### Finding the biaxial strain in the (100) plane at which LiSc2Ga2 (P4/mbm) reaches a wanted volume per atom

For LiSc2Ga2 (P4/mbm), we ask which biaxial strain in the (100) plane gives a volume per atom of 19.376 Å³, with a tolerance of 0.040 Å³, and answer it with PET-OMat-S runs in UPET. Runs can be performed at -2.4, -1.2, 0, +1.2 and +2.4 %, but not at any intermediate setting.

The first calculation, at +2.4 %, yields 19.874 Å³. The value we have is too high, and stretching a crystal usually gives it more volume. This places the next run at +1.2 %, which returns 19.750 Å³.

A linear estimate from the last two results points to about -2.4 %, so we run at -2.4 % and obtain 19.148 Å³. The last two runs suggest, on a straight line, a setting of about -1.0 %. We use -1.2 % and get 19.358 Å³. That result meets the target of 19.376 Å³ within the tolerance, and we stop after four runs.